This section finds the biaxial strain in the (0001) plane giving Si2Ge3Sn2C (R3m) a mean nearest-neighbour distance of 2.2881 Å, within 0.0010 Å, using PET-MAD-S 1.6 calculations in UPET 0.3.1. No runs are provided outside the set -3, -2, -1 and 0 %.

Starting value: 2.2964 Å at 0 %. The current value is too high. Since stretching a crystal usually moves its atoms apart, the next setting is -2 %, which gives 2.2795 Å. From the last two points, a straight line predicts the target at about -1.0 %. Running at -1 %, the nearest available value, gives 2.2888 Å. That lies within the tolerance, so no further runs are made.

Table of runs, in the order performed:

| strain (%) | mean nearest-neighbour distance (Å) |
|---|---|
| 0 | 2.2964 |
| -2 | 2.2795 |
| -1 | 2.2888 |